**Screening crystals that contain palladium for a target value of the Fermi velocity**

Among 10 crystals that contain palladium, one is sought whose Fermi velocity equals 2.949 ×10⁵ m/s within 0.100 ×10⁵ m/s. The candidates are calculated one after the other with LDA in FLEUR. The structures entering these calculations were taken from an earlier relaxation with PBE.

The table below lists the mean atomic mass of each candidate, which is already known.

\begin{tabular}{lr}
\hline
candidate & mean atomic mass (u) \\
\hline
MnPd (R-3m) & 80.68 \\
Sc2PdPt (Heusler) & 97.85 \\
Ni3Pd (Cmmm) & 70.62 \\
Fe2Pd (P-3m1) & 72.70 \\
Ni3Pd (R-3m) & 70.62 \\
MnPd2Sb (Heusler) & 97.38 \\
Co2Pd (P-3m1) & 74.76 \\
PdPt2 (P-3m1) & 165.53 \\
Mn2Pd (P-3m1) & 72.10 \\
CoNi2Pd (P4/mmm) & 70.68 \\
\hline
\end{tabular}

Earlier results for crystals that contain palladium show that those with a higher mean atomic mass mostly have a higher Fermi velocity. This guides the choice of candidates.

The first crystal calculated is MnPd2Sb, with a result of 5.235 ×10⁵ m/s. Since the value is too high, a candidate with a lower mean atomic mass is chosen, namely Ni3Pd (R-3m) (70.62 u). The calculation gives 2.398 ×10⁵ m/s. The last two results, joined by a straight line, point to a mean atomic mass of about 75.82 u. The nearest candidate left is Co2Pd (74.76 u), which gives 3.585 ×10⁵ m/s. The value is too high. Taking CoNi2Pd next, whose mean atomic mass is 70.68 u and thus lower, gives 2.922 ×10⁵ m/s. The result matches the target of 2.949 ×10⁵ m/s within the tolerance, so this crystal is the one looked for, found after four runs.